Finding the biaxial strain in its plane that gives WTe2 (single layer) a target minimum direct gap

We want the minimum direct gap of WTe2 (single layer) to come to 1.08 eV, give or take 0.01 eV, and we look for the biaxial strain in its plane that does this. Each run is an optB86b-vdW calculation in VASP 6.6.1. The available settings are -1, -0.5, 0, +0.5 and +1 %, and no others can be used for a run.

At 0 %, the starting point, the result is 1.13 eV. We are above the target and need a second point to find the direction. At +1 % the result is 1.03 eV. Fitting a straight line through the last two results gives about +0.50 %. The next run is at +0.5 %, as close as we can get, and it gives 1.08 eV. That is within the tolerance, and the search ends here.